For C (diamond), the biaxial strain in the (001) plane giving an in-plane stress of -20.02 GPa within 2.00 GPa is sought by calculation (PBE, ABINIT 10.8.3). Only the following settings are open for runs: -1.6, -0.8, +0.8 and +1.6 %.

Starting at +1.6 %, the result is 17.25 GPa. Value too high at this point. Because more stretching needs more tensile stress, the correction points toward -0.8 %. Run at -0.8 %: -9.41 GPa. The last two runs, joined by a straight line, put the target near -1.76 %. At -1.6 %, the nearest setting, the result is -19.40 GPa. The target was -20.02 GPa, and this result is within tolerance. Done.